The search covers 12 crystals of space group I-4 that contain tellurium for an elastic constant C44 of 16.40 GPa, within 0.50 GPa. Each candidate is run separately with PBEsol in the unnamed code.

From earlier calculations, the candidates have the following formation energies:

\begin{tabular}{lr}
\hline
candidate & formation energy (eV/atom) \\
\hline
MnGaInTe4 & -0.19 \\
BeCu2GeTe4 & -0.13 \\
GaInHgTe4 & -0.26 \\
LiIn2AgTe4 & -0.40 \\
Tl2CuAgTe4 & -0.07 \\
LiAgB2Te4 & 0.00 \\
Cd4HgTe5 & -0.33 \\
CaGaInTe4 & -0.59 \\
AlAgSiTe4 & -0.19 \\
Ga2CdTe4 & -0.33 \\
MgZnCd2Te4 & -0.49 \\
ZnAg2GeTe4 & -0.12 \\
\hline
\end{tabular}

Earlier results for crystals of space group I-4 that contain tellurium show that a higher formation energy mostly goes with a higher elastic constant C44, which guides the choice. MnGaInTe4 comes first. Its elastic constant C44 is 19.69 GPa. This is too high. The next candidate should have a lower formation energy. GaInHgTe4, at -0.26 eV/atom, gives 21.30 GPa. The result for GaInHgTe4 moved away from the target, against the rule of thumb, so formation energy is not all that counts. The search goes on. To come down, the next choice is LiIn2AgTe4, whose formation energy of -0.40 eV/atom is lower. It gives 16.56 GPa. This is the crystal that was wanted, and the search ends.